Search for the biaxial strain in the (001) plane that gives RuO2 (rutile) the wanted volume per atom

The aim is to find the biaxial strain in the (001) plane at which RuO2 (rutile) has a volume per atom of 10.112 Å³ (within 0.040 Å³), using PBEsol calculations carried out with VASP. Runs are restricted to -3, -1.5, 0, +1.5 and +3 %.

Starting at −3 %, the calculation yields 9.892 Å³. So far the result is too low, and stretching a crystal usually gives it more volume. The search therefore moves to 0 %, where the value is 10.286 Å³. A straight line through the last two runs reaches the target at about −1.3 %. The nearest available setting is −1.5 %, which gives 10.092 Å³. That is close enough to 10.112 Å³, and the search concludes after three runs.